**How the strain along [001] under uniaxial stress can be chosen to give TiW3 (P2/m) a set uniaxial stress**

The question for TiW3 (P2/m) is this: at which strain along [001] under uniaxial stress does its uniaxial stress come to -3.8 GPa, within 0.4 GPa? Calculations with PET-MAD-S 1.6 in UPET will tell us. We should keep in mind that runs are possible only at -1.5, -0.75, +0.75 and +1.5 %.

Starting at +1.5 %, we obtain 3.6 GPa.

To correct a value that is too high, we use the fact that more stretching needs more tensile stress. It points to -0.75 % as the next setting, for which we find -1.9 GPa.

Fitting a straight line to the last two points, we expect the target at about -1.53 %, so the next run is at -1.5 %, the nearest available setting. It yields -3.8 GPa.

Since this is within the tolerance of the target, the search ends at this point.